Among 10 crystals that contain arsenic, you look for an effective hole mass of 0.202 mₑ, with a tolerance of 0.010 mₑ. The calculations run one by one in VASP 6.6.1 with rSCAN. The structures come from an earlier relaxation with r2SCAN, not with the method used here. Earlier calculations give the minimum direct gap for every candidate. We collect these values in the following table.

| candidate | minimum direct gap (eV) |
|---|---|
| AlGaIn4As6 (Cm) | 0.42 |
| Ga5As3P2 (Imm2) | 1.41 |
| AlGa2SbAs2 (I-4m2) | 0.66 |
| Al5GaAs2P4 (Cm) | 1.91 |
| Al3SbAsP (Imm2) | 1.52 |
| Ga6SbAsP4 (C222) | 1.13 |
| Al4SbAs3 (Amm2) | 1.14 |
| Al6SbAsP4 (C222) | 1.48 |
| Al3Ga3Sb5As (P3m1) | 0.36 |
| Li6AsPO8 (P23) | 5.35 |

The choice follows a trend from earlier results for crystals that contain arsenic. Where the minimum direct gap is larger, the effective hole mass is mostly larger as well.

AlGa2SbAs2 comes first, with an effective hole mass of 0.127 mₑ. Too low, so you choose Ga6SbAsP4, whose minimum direct gap is larger at 1.13 eV. The calculation gives 0.178 mₑ. From a linear estimate, the target sits at a minimum direct gap of about 1.35 eV. Ga5As3P2, with 1.41 eV, is the nearest candidate left and gives 0.191 mₑ. The result lies below the target. You move to a larger minimum direct gap and pick Al6SbAsP4 (1.48 eV), which yields 0.316 mₑ. The search ends here without a match. The results so far and the rule that guides the search place the minimum direct gap of the wanted crystal between 1.41 eV and 1.48 eV, but none of the untried candidates lies in that range. The closest result is that of Ga5As3P2, at 0.191 mₑ.